The aim is to find the biaxial strain in the (001) plane at which the mean nearest-neighbour distance of NaSrHfNbO6 (F-43m) comes to 2.1785 Å, within 0.0009 Å. Calculations with r2SCAN in VASP 6.6.1 are used for this. The runs are restricted to the settings 0, +1, +2 and +3 %. Intermediate values cannot be computed.

Starting at 0 %, the result is 2.1603 Å. The value obtained is too low. Physically, stretching a crystal usually moves its atoms apart. The search accordingly proceeds to +1 %, with a result of 2.1661 Å. Drawing a straight line through the last two results places the target at about +3.1 %. The run is made at +3 %, the nearest setting, and gives 2.1786 Å. Since this is within the tolerance, the search is closed, having taken three runs in total.